# Looking for the right density among crystals of space group I4mm that contain aluminium

Among 12 crystals of space group I4mm that contain aluminium, we calculate the density of one candidate at a time with PET-OMat-S in UPET, looking for one within 0.20 g/cm³ of 5.10 g/cm³.

Here is the known mean atomic mass for each candidate:

| candidate | mean atomic mass (u) |
|---|---|
| EuAlGa3 | 77.62 |
| AlWAs | 95.25 |
| ZrHfAl6 | 53.95 |
| AlWSb | 110.86 |
| CrAlMo | 58.31 |
| AlCuSn | 69.75 |
| TiNbAl2Ru | 59.16 |
| YAlInN3 | 45.45 |
| AlNiCu | 49.74 |
| Al4CoNiPt2 | 76.96 |
| AlWBi | 139.93 |
| AlIn3Co2Ni2 | 75.84 |

Among crystals of space group I4mm that contain aluminium, a higher mean atomic mass has mostly gone together with a higher density in earlier results. That helps decide which candidate to try.

Our first calculation, for AlWBi, gives 12.23 g/cm³. The value lies above the target. A crystal with a lower mean atomic mass should help, so ZrHfAl6 (53.95 u) is next, giving 5.18 g/cm³. This is the crystal we were looking for.